To identify which of 11 point defects in crystals that contain gallium had a change in volume per atom of -1.440 % within 0.200 %, the candidates were calculated individually with PBE+D3(BJ) in GPAW 26.7.0.

For each candidate, the distance to the site's neighbours obtained in earlier calculations is listed in the table that follows.

```
candidate    crystal structure                                                              defect  mean distance to neighbours (Å)
Al3Ga5Se8                 P3m1                                          Ge-doped, cell of 48 atoms                             2.58
GaInAsN                   Pmm2                       25% Si, −2% biaxial strain in the (100) plane                             2.42
Ga4Se3S                   P3m1  Zn-doped, +2% biaxial strain in the (0001) plane, cell of 32 atoms                             2.44
GaIn3Se4                  P3m1                                                            8.33% Ge                             2.56
Ga4Te3S                   P3m1                                                            16.7% As                             2.46
GaTlTeSe                 P-6m2                                          Sn-doped, cell of 32 atoms                             2.80
Ga2In2TeSe3               P3m1                                          Mn-doped, cell of 32 atoms                             2.47
AlGa5As6                  P3m1                                          Pb-doped, cell of 36 atoms                             2.73
AlGa3P4                  P-4m2                                          Si-doped, cell of 32 atoms                             2.41
GaTe                     P-6m2                                          Ge-doped, cell of 32 atoms                             2.69
GaS                       R-3m                                          In-doped, cell of 28 atoms                             2.53
```

Earlier work on point defects in crystals that contain gallium had shown a general tendency for a larger distance to the site's neighbours to accompany a larger change in volume per atom, and the search followed this tendency.

Ga4Te3S with 16.7% As was calculated first, and its change in volume per atom was found to be -3.352 %. The value lay below the target, so the search moved to a larger distance to the site's neighbours. For Ge-doped Al3Ga5Se8, with 2.58 Å, the calculation gave 0.306 %. By a linear estimate from the two latest results, the target corresponds to a distance to the site's neighbours of about 2.52 Å. The closest remaining candidate, In-doped GaS at 2.53 Å, yielded 1.376 %. Contrary to the rule of thumb, the calculation for In-doped GaS led away from the target. The distance to the site's neighbours was therefore not a complete guide. Being too high, the result led to the choice of Mn-doped Ga2In2TeSe3, a crystal with a smaller distance to the site's neighbours of 2.47 Å, which yielded -1.431 %. The crystal that met the target was Mn-doped Ga2In2TeSe3, with -1.431 %, found after four runs.